## Step by step: choosing the biaxial strain in the (10-10) plane for a wanted mean nearest-neighbour distance in V2O3 (R-3c)

The task was to find the biaxial strain in the (10-10) plane that brought the mean nearest-neighbour distance of V2O3 (R-3c) to 1.929 Å, within 0.001 Å. Each run was a PBEsol calculation done in VASP. We restricted ourselves to -3, -2, -1 and 0 %, because no calculations could be carried out at any other setting.

At 0 %, the first calculation gave 1.949 Å. We were too high at this stage. Since stretching a crystal usually moves its atoms apart, we moved to -2 %, on the side that should correct this. That run gave 1.929 Å. This met the target of 1.929 Å within the tolerance, so we stopped.